Calculations with r2SCAN, performed in VASP, are used to determine the biaxial strain in the (010) plane at which the mean nearest-neighbour distance of In8AsP7 (Cm) equals 2.532 Å to within 0.002 Å. Calculations are available only at the following settings: -3, -2, -1 and 0 %.

A first calculation is made at 0 % and returns 2.560 Å. So far the value is too high. It is known that stretching a crystal usually moves its atoms apart. The search therefore moves to -1 %, and the result is 2.546 Å. The last two results, joined by a straight line, point to about -2.0 %. Calculation at the nearest available setting, -2 %, returns 2.531 Å. The result lies within the tolerance, so the search is concluded.